There are 8 crystals of space group I-42m to choose from. The target is a minimum direct gap of 2.93 eV, with a tolerance of 0.10 eV. The candidates are calculated one after another with mBJ in VASP 6.6.1. The atomic positions and cells were relaxed with PBEsol beforehand.

The mean atomic mass is already known for every candidate. It is listed in the table below.

```json
[
  {"candidate": "CaCu2SnSe4", "mean atomic mass (u)": 75.22},
  {"candidate": "K2GaInSe4", "mean atomic mass (u)": 72.33},
  {"candidate": "KYPb2O6", "mean atomic mass (u)": 63.84},
  {"candidate": "CdCu2SnSe4", "mean atomic mass (u)": 84.26},
  {"candidate": "CdCu2SnTe4", "mean atomic mass (u)": 108.58},
  {"candidate": "ScAl2GaO6", "mean atomic mass (u)": 26.46},
  {"candidate": "Rb2GaInSe4", "mean atomic mass (u)": 83.92},
  {"candidate": "RbLaSn2O6", "mean atomic mass (u)": 55.78}
]
```

The choice of candidate follows earlier results. For crystals of space group I-42m, the minimum direct gap mostly falls as the mean atomic mass rises.

The first crystal to be calculated is CdCu2SnSe4. It gives 0.27 eV.

Since the value is too low, the search moves to a lower mean atomic mass. The next candidate is ScAl2GaO6, with 26.46 u. It gives 3.83 eV.

Since the value is too high, the search moves to a higher mean atomic mass. The next candidate is RbLaSn2O6, with 55.78 u. It gives 2.76 eV.

After three runs, no matching crystal was found. The search rule and the earlier results set the expected mean atomic mass between 26.46 u and 55.78 u. However, no untried candidate has a mean atomic mass in this interval. The nearest result belongs to RbLaSn2O6, with a value of 2.76 eV.